A band gap of 2.550 eV, within 0.006 eV, was sought for Sr2HfTiO6 (P4/mmm) by varying the pressure. All runs were performed with PBEsol in VASP. Calculations can be performed only at the following settings: 0, 3, 6, 9 and 12 GPa.

The calculation at 0 GPa, the first of the series, gave 2.418 eV.

Since the first run, at the outermost setting, gave too low a value, only one direction was left open. Accordingly, 6 GPa was examined next, and 2.489 eV was obtained.

By a linear estimate, the target is reached at about 11.2 GPa. The run at the nearest setting, 12 GPa, yielded 2.548 eV.

This result is within the tolerance, so the search was concluded.